# Determination of the share of Mg replaced by Cd at which MgO (rock salt) attains a specified lattice parameter a

This entry determines, by calculations with PBEsol in VASP, the share of Mg replaced by Cd that brings the lattice parameter a of MgO (rock salt) to 4.73 Å within 0.03 Å. Runs can be performed only at 0, 25, 50, 75 and 100 %.

At 50 %, the starting point, the result is 4.53 Å.

This is too low, and a single run cannot show which way to move, so a second run is made at 0 %. It gives 4.21 Å.

A straight line through the last two runs reaches the target at about 81 %. The nearest available setting, 75 %, gives 4.63 Å.

A linear estimate from the last two results places the target near 93 %. The closest setting that can be used is 100 %, which yields 4.71 Å.

This falls within the tolerance of the target, so the search ends.